The question here is at which pressure the maximum zone-centre phonon frequency without LO shift of CdO (rock salt) reaches 268.0 cm⁻¹, within 3.0 cm⁻¹. I answer it with calculations using PBE in VASP. For reference, the settings that can be run are 0, 3, 6 and 12 GPa. Values in between cannot be computed directly.

The first run, at 0 GPa, gives 234.6 cm⁻¹. The starting point was the extreme setting, and the value it produced was too low. Because no setting lies further out, the remaining candidates are all on one side. Running 6 GPa gives 269.2 cm⁻¹. This meets the target of 268.0 cm⁻¹ within the tolerance, which ends the search. Interpolated between the runs, 268.0 cm⁻¹ exactly corresponds to roughly 5.79 GPa.